### Which of the films with (11-20) faces has the wanted electron affinity

Among 13 films with (11-20) faces, which one has an electron affinity of 2.8 eV, within 0.1 eV? Calculations with LAK in VASP 6.6.1 check one candidate at a time. Before these calculations, the structures were relaxed with PBEsol. The table below gives the band gap for each candidate. The values come from earlier calculations.

| candidate | crystal structure | film | band gap (eV) |
|---|---|---|---|
| CdPbTeSe(11-20) | P3m1 | 4.6 Å | 2.2 |
| Ga4InP5(11-20) | R3m | 5.9 Å | 0.9 |
| Sc5Al3In2N10(11-20) | – | 8 Å, In at the surface | 0.5 |
| HgCdTe2(11-20) | – | 9 Å, Te at the surface | 1.3 |
| LiAg2BrCl2(11-20) | P3m1 | 7.7 Å | 2.8 |
| YHSe(11-20) | P-6m2 | 3.8 Å | 1.5 |
| GaIn4SbAs4(11-20) | R3m | 6.5 Å | 0.6 |
| MgO(11-20) | P6_3/mmc | 10.5 Å | 3.6 |
| ScN(11-20) | P6_3/mmc | 5.5 Å | 1.2 |
| BiSb(11-20) | R3m | 6.7 Å | 0.3 |
| Mg2TeS(11-20) | – | 9 Å, S at the surface | 3.5 |
| Al2SbP(11-20) | P3m1 | 8.2 Å | 1.7 |
| GaInSb2(11-20) | P3m1 | 8.9 Å | 1.2 |

The rule for films with (11-20) faces is simple. A larger band gap mostly comes with a smaller electron affinity. So band gap guides the search.

The first candidate is YHSe(11-20). Its electron affinity comes out as 4.5 eV. That is too high. So a crystal with a larger band gap is next: MgO(11-20), with 3.6 eV. It gives 2.0 eV. A straight line through the last two results puts the target at a band gap of about 2.9 eV. Of those left, LiAg2BrCl2(11-20) comes nearest, with 2.8 eV. It gives 3.7 eV. Linear estimate for the band gap: about 3.2 eV. Nearest remaining candidate: Mg2TeS(11-20), with 3.5 eV. Result: 2.8 eV. The result meets 2.8 eV. This is the crystal we sought, found after four runs.